### The minimum optical phonon frequency of crystals with the half-Heusler structure and a search for a target value

There are 11 crystals with the half-Heusler structure to choose from, and the one wanted has a minimum optical phonon frequency of 182 cm⁻¹, to within 5 cm⁻¹. Its minimum optical phonon frequency is found by calculations with PBEsol in Quantum ESPRESSO 7.5, done for one candidate after another.

For each candidate, the volume per atom has been calculated before, and the values are given in the table below.

```
candidate  volume per atom (Å³)
ZrRhAs                     18.3
MgAgSb                     22.6
LiAlSi                     17.1
BaHF                       19.8
HfNiSi                     15.7
MnPtAs                     17.3
PbHF                       16.2
ZrCoBi                     19.3
CdHF                       12.4
TaRuBi                     20.2
MgInSb                     28.7
```

For crystals with the half-Heusler structure, previous calculations suggest that a larger volume per atom usually goes together with a smaller value of the minimum optical phonon frequency. The search made use of this trend.

1. The first calculation is for ZrRhAs and gives 197 cm⁻¹.
2. The result lies above the target, so ZrCoBi is tried next, as its volume per atom is larger (19.3 Å³). It gives 179 cm⁻¹.

The result is within the tolerance, which means this crystal is the answer, found after two runs.